The question is which biaxial strain in its plane brings the minimum optical phonon frequency of WPI (single layer) to 109.34 cm⁻¹, within 1.00 cm⁻¹. It is answered with MACE-MPA-0 in MACE. The data set covers -3, -1.5, 0, +1.5 and +3 % and no other settings.

First run: at 0 %, 100.91 cm⁻¹. This is too low. One run does not show which way to go, so a second run is made at -3 %. It gives 111.53 cm⁻¹. The runs at -3 % and 0 % are on either side of the target. A run at -1.5 % in between gives 106.53 cm⁻¹. No setting meets the target. -3 % and -1.5 % are neighbours, and the target of 109.34 cm⁻¹ lies between their results. Neither result is within the tolerance. The closest is -3 %, with 111.53 cm⁻¹. A straight line between the two results reaches 109.34 cm⁻¹ at about -2.3 %.